This workflow looks for the pressure that brings the volume per atom of RuAs2 (Pnnm) to 15.283 Å³, allowing a deviation of 0.060 Å³, and answers the question with PBEsol calculations in GPAW. No runs can be made between the listed settings, which are 0, 4, 8 and 16 GPa.

At 0 GPa, the starting point, the result is 16.572 Å³. It is known that pressure lowers the volume per atom. With the value so far too high, the workflow continues on the side this indicates and calculates 8 GPa, which yields 15.870 Å³. A linear estimate based on the last two runs gives about 14.7 GPa, and the run at the nearest available setting, 16 GPa, results in 15.306 Å³. This result lies within the tolerance around the target of 15.283 Å³, so the search stops here after three runs.